### Which of the films that contain sulfur has the wanted ionisation energy

Which of 11 films that contain sulfur has an ionisation energy of 3.638 eV, to within 0.100 eV? I answer it with PBE+D3(BJ) in SIESTA, one candidate after another. Earlier calculations give the band gap for each candidate, listed below.

\begin{tabular}{lrrr}
\hline
candidate & crystal structure & film & band gap (eV) \\
\hline
CdZnS2(11-20) & R3m & 4.0 Å & 2.615 \\
CdS(10-10) & wurtzite & 14.3 Å & 1.556 \\
ZnHgSeS(11-20) & P3m1 & 4.1 Å & 2.378 \\
CdHgS2(11-20) & P3m1 & 8.4 Å & 1.594 \\
BaS2(001) & Cmcm & 12.0 Å & 0.688 \\
Li2SO4(001) & P2\_1/c & 8.0 Å & 5.854 \\
Zn2Cd2TeS3(11-20) & – & 8 Å, Te at the surface & 2.375 \\
Cd2SeS(11-20) & P3m1 & 4.3 Å & 2.450 \\
In2CuPS2(100) & I-4m2 & 4.0 Å & 0.944 \\
MgCdSeS(11-20) & P3m1 & 12.5 Å & 2.271 \\
Ba2SO(11-20) & R-3m & 8.3 Å & 2.567 \\
\hline
\end{tabular}

Earlier results for films that contain sulfur show that those with a larger band gap mostly have a higher ionisation energy, and I use that to guide the choice.

I start with CdS(10-10), which gives 6.039 eV.

That is too high, so I take a crystal with a smaller band gap next: BaS2(001), whose band gap is 0.688 eV. It gives 3.610 eV.

It falls within the tolerance, so this crystal is the one, found after two runs.